### Finding the share of O replaced by P that sets the density of states near the Fermi level of SrFeO2 (P4/mmm)

Which share of O replaced by P gives SrFeO2 (P4/mmm) a density of states near the Fermi level of 0.56 states/eV per atom, within 0.01 states/eV per atom? Runs with LDA in SIESTA 5.4.2 are used to find it. The structures used here come from an earlier relaxation with PBE. Runs are available only at 0, 6.25, 12.5 and 25 %.

The first run, at 12.5 %, gives 0.60 states/eV per atom. The result is too high. To learn the direction, a second run is made at 0 %. It gives 0.49 states/eV per atom.

A straight line through the last two results meets the target near 8.0 %. The run at 6.25 % gives 0.56 states/eV per atom. This is within the tolerance of the target, so the search stops.